Surface energy of films that contain aluminium: screening for a target value

Which of 14 films that contain aluminium has a surface energy of 1.291 J/m², within 0.060 J/m²? The surface energy is calculated with EAM in LAMMPS 22 Jul 2025, one candidate at a time.

From earlier calculations, the mean nearest-neighbour distance is available for every candidate. These values are tabulated below.

```
candidate       crystal structure    film  mean nearest-neighbour distance (Å)
TiTaAl8(110)                 P2/m   5.1 Å                                2.702
AlCoNi(11-20)                P3m1   5.2 Å                                2.451
AlCoAg(11-20)                P3m1   4.2 Å                                2.572
AlFe3(110)                  Fm-3m   6.1 Å                                2.515
Al3Ni2(10-11)                R-3m   9.5 Å                                2.436
AlAg(100)                    P2/m  13.5 Å                                2.808
Al5Ag(001)                   P2/m   6.9 Å                                2.814
Al2CoNi2(010)                Imm2   7.0 Å                                2.426
AlNiCu(11-20)                P3m1   4.0 Å                                2.518
Al5Ni(001)                   P2/m   6.6 Å                                2.620
Al4Ag(10-11)                 R-3m   5.0 Å                                2.699
AlCuAg(11-20)                P3m1   5.6 Å                                2.590
MgAl2(10-11)                P-3m1   5.1 Å                                2.823
Al2CuAg(11-20)              P-6m2   4.3 Å                                2.636
```

In earlier results for films that contain aluminium, the surface energy is mostly lower where the mean nearest-neighbour distance is larger. This was taken as a guide for the search among films that contain aluminium. The search begins with TiTaAl8(110), which gives 1.088 J/m². Since the result is too low, Al5Ni(001) follows, its mean nearest-neighbour distance being smaller at 2.620 Å. It gives 1.018 J/m². Al5Ni(001) does not follow the rule of thumb: its result moved away from the target. Factors besides the mean nearest-neighbour distance matter. Search continued. Since the result is too low, AlCoAg(11-20) follows, its mean nearest-neighbour distance being smaller at 2.572 Å. It gives 1.383 J/m². Linear estimate: mean nearest-neighbour distance about 2.584 Å. The closest remaining candidate is AlCuAg(11-20), at 2.590 Å. Result: 1.277 J/m². This crystal is the one sought, and the search ends here.